Finding the biaxial strain in the (0001) plane that gives MgZnGe2O6 (R3) a chosen volume per atom

The aim is to find the biaxial strain in the (0001) plane that brings the volume per atom of MgZnGe2O6 (R3) to 10.464 Å³ within 0.030 Å³. We calculate this with PBEsol in VASP. We compute this quantity only at 0, +1.5, +3 and +4.5 %.

We start at 0 % and obtain 9.864 Å³. The value so far is too low. Since stretching a crystal usually gives it more volume, the next run uses +1.5 %, which gives 10.060 Å³. Drawing a straight line through the two latest results places the target at about +4.6 %. At the nearest setting, +4.5 %, we find 10.471 Å³. With this value inside the tolerance around the target of 10.464 Å³, the search concludes.